# Step by step: reaching a chosen density in Zn7Te5Se2 (R3m) by changing the biaxial strain in the (0001) plane

We want to find the biaxial strain in the (0001) plane at which Zn7Te5Se2 (R3m) has a density of 5.47 g/cm³, allowing 0.01 g/cm³ either way. Each run is a calculation with PET-OMat-S in UPET. Runs are available at -2.4, -1.6, -0.8 and 0 % and at no other settings.

The first run, at 0 %, gives 5.34 g/cm³. The result is too low, and stretching a crystal usually lowers its density. Following that, we choose -0.8 % for the next run and obtain 5.40 g/cm³. Drawing a straight line through the last two results, we expect the target near -1.73 %. We run at -1.6 %, the closest setting we can use, and get 5.46 g/cm³. This is within the tolerance of the target, so the search ends here after three runs.